Calculations with r2SCAN in VASP were performed for one candidate at a time, in order to identify among 11 crystals that contain tungsten one whose density of states near the Fermi level is 0.433 states/eV per atom, within 0.010 states/eV per atom. The candidates are listed below together with their known mean atomic mass.

```
candidate,structure,mean atomic mass (u)
TaW2MoC4,Amm2,87
VWC2,Pmm2,65
RbWO3,cubic perovskite,63
NbW2Mo2,Cm,130
TiCuRuW,P4mm,99
HfTiWSi6,P2,64
Zr4WC5,R-3m,61
TiWCN,P2/m,64
NbWSi2C4,P3m1,48
NbW2Si5Sn,Cm,80
TiWC2,P-4m2,64
```

The selection was guided by earlier results for crystals that contain tungsten, in which a higher mean atomic mass is mostly accompanied by a higher density of states near the Fermi level.

First, NbW2Si5Sn was calculated, yielding a density of states near the Fermi level of 0.277 states/eV per atom. A crystal with a higher mean atomic mass was needed after this low value, and TiCuRuW, at 99 u, was calculated, giving 0.401 states/eV per atom. Too low a result led to the choice of a crystal with a higher mean atomic mass, namely NbW2Mo2 (130 u), which yielded 0.433 states/eV per atom. The search was accordingly concluded, this crystal being the one that was looked for.